# Screening crystals of space group P4/mmm by density of states near the Fermi level

We look for a density of states near the Fermi level of 1.22 states/eV per atom, to within 0.04 states/eV per atom, among 10 crystals of space group P4/mmm, calculating the candidates one by one with WC in SIESTA. Before these calculations, the structures were relaxed with a different method, PBEsol. Each candidate comes with a known mean atomic mass, as listed below.

| candidate | mean atomic mass (u) |
|---|---|
| MnCo3Pt2 | 103.6 |
| FeNi | 57.3 |
| HfTi2NiSi4 | 55.7 |
| Ca2TiFeO6 | 28.0 |
| Ti2AuPt | 121.9 |
| Ni6PdPt | 81.7 |
| Ba2TiFeO6 | 47.4 |
| Sr2TiFeO6 | 37.5 |
| Fe3Co2Pd | 65.3 |
| Sr2ZrNbO6 | 45.5 |

Among crystals of space group P4/mmm, a higher mean atomic mass has mostly gone together with a higher density of states near the Fermi level in earlier results. This helps us decide which candidate to try.

The first candidate is Ba2TiFeO6, and its density of states near the Fermi level comes out as 0.16 states/eV per atom.

To bring the result up, we choose MnCo3Pt2, whose mean atomic mass is higher at 103.6 u. The calculation gives 1.13 states/eV per atom.

The result is below the target, so we pick a crystal with a higher mean atomic mass. Ti2AuPt, at 121.9 u, gives 1.20 states/eV per atom.

The value agrees with the target within the tolerance, and the search is complete after three runs.